Among 9 crystals of space group I-4m2 that contain tin, one is sought whose bulk modulus is 72.89 GPa within 0.60 GPa. Calculations with GFN1-xTB in tblite are run on one candidate after another.

From earlier calculations, we already know the mean nearest-neighbour distance of every candidate. The table lists them.

\begin{tabular}{lr}
\hline
candidate & mean nearest-neighbour distance (Å) \\
\hline
Si5Sn & 2.4400 \\
Si2GeSn3 & 2.5806 \\
Si9Sn & 2.4338 \\
Si4GeSn & 2.4468 \\
Ge4Sn & 2.5402 \\
Si2Sn & 2.5019 \\
Si4Ge5Sn & 2.4763 \\
Si2Ge3Sn & 2.4823 \\
Si4SnC5 & 1.9366 \\
\hline
\end{tabular}

We can use a trend seen before in crystals of space group I-4m2 that contain tin: a larger mean nearest-neighbour distance mostly comes with a lower bulk modulus. It points to the next candidate.

1. For Si5Sn, the first candidate, the calculation gives 81.03 GPa.
2. The result is too high. We move to Si4Ge5Sn, whose mean nearest-neighbour distance is larger at 2.4763 Å, and get 73.81 GPa.
3. The last result sits above the target. Next comes Si2Ge3Sn, with its larger mean nearest-neighbour distance of 2.4823 Å, and it gives 73.21 GPa.

This is the one. No further candidates are needed.